The search covers 15 crystals that contain cadmium for a band gap of 0.44 eV, within 0.03 eV. Each candidate is run separately with PBEsol in CP2K. The formation energy of every candidate is known from earlier calculations and listed below.

| candidate | formation energy (eV/atom) |
|---|---|
| Cd4SiSnO8 (F-43m) | -1.47 |
| ZrCd2 (cubic Laves) | -0.04 |
| LiCdSn (P6_3/mmc) | -0.14 |
| LiCdPdSn (F-43m) | -0.39 |
| Mg2ZnCdO4 (P4mm) | -1.91 |
| Mg3ZnIn6Cd6 (P1) | -0.02 |
| Cd2GeSnO6 (R3) | -1.37 |
| Cs2Cd2Br5Cl (I4/mmm) | -1.46 |
| HgCdTe2 (P3m1) | -0.38 |
| KCdP (P4/nmm) | -0.35 |
| Al2CdAg5 (Pmm2) | -0.09 |
| Cd2SeS (Pmc2_1) | -0.60 |
| CdAg5Sn2 (Pmm2) | -0.02 |
| CdSiO3 (R-3c) | -1.96 |
| CdPb2S3 (P-3m1) | -0.59 |

Among crystals that contain cadmium, those whose formation energy is higher have mostly shown a smaller band gap in earlier results. The search uses this as a guide.

The first candidate, Cs2Cd2Br5Cl, gives 0.69 eV. This is too high. The next candidate should have a higher formation energy. Cd2GeSnO6, at -1.37 eV/atom, gives 0.43 eV. This is the crystal that was wanted, and the search ends.